# Looking through sheets that contain indium for a set effective electron mass

Among 8 sheets that contain indium, we look for an effective electron mass of 0.18 mₑ, within 0.02 mₑ. Calculations with rSCAN in GPAW 26.7.0 handle one candidate at a time. Before these calculations, the structures had already been relaxed with r2SCAN. For each candidate, the band gap comes from earlier calculations. They are listed below.

```json
[
  {"candidate": "InS", "band gap (eV)": 2.2},
  {"candidate": "InI3", "band gap (eV)": 2.2},
  {"candidate": "InBr3", "band gap (eV)": 3.5},
  {"candidate": "In2SeS", "band gap (eV)": 2.0},
  {"candidate": "In4Se3S", "band gap (eV)": 2.0},
  {"candidate": "In4SeS3", "band gap (eV)": 2.1},
  {"candidate": "InCl3", "band gap (eV)": 4.5},
  {"candidate": "InSe", "band gap (eV)": 1.9}
]
```

In earlier results for sheets that contain indium, those with a larger band gap mostly had a larger effective electron mass. This rule shapes which candidate comes next.

The first calculation is for InS. It yields 0.25 mₑ.

This is above the target. A candidate with a smaller band gap should help, and In2SeS has one, at 2.0 eV. Its result is 0.22 mₑ.

The result is too high. The next pick is InSe, with a smaller band gap of 1.9 eV. It returns 0.19 mₑ.

This crystal matches 0.18 mₑ closely enough. The search is over.